At which pressure does the density of TaNb2VN4 (Pmm2) reach 9.96 g/cm³, within 0.01 g/cm³? I ran PBEsol calculations in GPAW to find out. The runs are limited to the following settings: 0, 3, 6 and 9 GPa.

At 0 GPa the result is 9.72 g/cm³. Pressure raises the density. Given that the value is too low, 6 GPa is the sensible next setting, and it gives 9.88 g/cm³. Drawing a straight line through the last two results puts the target near 9.0 GPa. I ran the nearest setting, 9 GPa, and got 9.96 g/cm³. This one is inside the tolerance, and the search ends with three runs.